The strain along [111] under uniaxial stress at which SrSnO3 (cubic perovskite) reaches a given band gap

Target: a band gap of 0.934 eV for SrSnO3 (cubic perovskite), within 0.009 eV. Variable: strain along [111] under uniaxial stress. Method: PBEsol in CP2K. The calculations can be done at -2, -1, 0, +1 and +2 % and at no other setting.

The search begins at 0 %, with a result of 0.906 eV. A second run is needed to find the direction, since the value is too low. At -2 % it gives 0.988 eV. From the last two runs, a straight line puts the target at about -0.7 %. At -1 % the value is 0.950 eV. Neighbouring settings -1 % and 0 % bracket the target 0.934 eV. Both results miss the tolerance. So no available setting works. The nearest result belongs to -1 %: 0.950 eV. Interpolating linearly gives about -0.6 %.